# Biaxial strain in the (0001) plane and the mean nearest-neighbour distance of PdPt (R-3m)

The goal is the biaxial strain in the (0001) plane at which PdPt (R-3m) has a mean nearest-neighbour distance of 2.70 Å, to within 0.01 Å. Runs use PBEsol in VASP 6.6.1. Runs are only possible at the settings -3, -2, -1 and 0 %.

Starting at 0 %, the result is 2.75 Å. Stretching a crystal usually moves its atoms apart. With the value so far too high, the search continues at −1 %, which yields 2.72 Å. From a linear estimate the target lies at about −1.7 %. Running at the nearest setting, −2 %, yields 2.69 Å. With this result inside the tolerance, the search is complete.